## Which of the crystals that contain cadmium has the wanted transverse speed of sound

We want a crystal with a transverse speed of sound of 1.60 km/s, to within 0.06 km/s, from a list of 12 crystals that contain cadmium. The calculations, with MACE-MPA-0+D3(BJ) in MACE, go one candidate at a time.

The following table shows the mean atomic mass of each candidate, a property available before the search begins.

| candidate | structure | mean atomic mass (u) |
|---|---|---|
| Ce2CdSnO6 | R3 | 61 |
| Zn3Cd2Se2S3 | R3m | 68 |
| Zn3CdO4 | R-3m | 47 |
| AlCd2CuTe4 | I-42m | 103 |
| Mg2Zn5CdO8 | Pm | 38 |
| Cd2P2O7 | C2/m | 36 |
| Zn2Cd2GePbO8 | Pmm2 | 55 |
| CsCdAs3O6 | R3 | 51 |
| Cd3Hg3Se5S | P3m1 | 114 |
| Rb2CdSeSO6 | R-3m | 45 |
| CaMg2ZnCd2Se6 | Cm | 71 |
| CdS | rock salt | 72 |

In earlier results for crystals that contain cadmium, the mean atomic mass and the transverse speed of sound have mostly moved in opposite directions, so that a higher mean atomic mass meant a lower transverse speed of sound. The search follows this trend.

For Ce2CdSnO6, tried first, the transverse speed of sound is 2.10 km/s.

The result is above the target. Turning to a crystal with a higher mean atomic mass, we pick CdS (72 u) and get 2.40 km/s.

The result for CdS moved away from the target, against the rule of thumb, so the mean atomic mass is not all that counts. The search goes on. To bring the value down toward the target, we take AlCd2CuTe4, with a higher mean atomic mass of 103 u. Its result is 1.62 km/s.

That result lies within the tolerance, which makes this crystal the one being sought. The search ends after three runs.